Using WC in GPAW 26.7.0, the minimum direct gap is calculated for candidates from a set of 12 crystals that contain zinc, one after another, until one reaches 1.850 eV within 0.070 eV. The crystal structures were relaxed beforehand with a different method, r2SCAN.

The mean atomic mass of each candidate is already known and is listed in the table below.

```
candidate   structure  mean atomic mass (u)
ZnHgSeS          P3m1                    94
Mg3ZnSe4       P4/mmm                    57
Zn4AlGaO7    P6_3/mmc                    36
MgSc4ZnSe8      F-43m                    64
Ba2ZnB2O6        R-3m                    42
ZnS            P6_3mc                    49
ZnGeN2         Pna2_1                    42
MgZn2Te3         Imm2                    90
CaZn2P2         P-3m1                    47
MgZnSeS          P3m1                    50
ZnGe2O3          C2/m                    43
ScZn4AlO7    P6_3/mmc                    34
```

Among crystals that contain zinc, a higher mean atomic mass has mostly gone with a smaller minimum direct gap in earlier results, and the search makes use of this.

The search begins with Mg3ZnSe4, and the calculation gives 0.702 eV.

The value falls short of the target. The next choice is ScZn4AlO7, which has a lower mean atomic mass of 34 u, and the calculation gives 1.822 eV.

This is close enough to the target of 1.850 eV, and the search among the crystals ends here.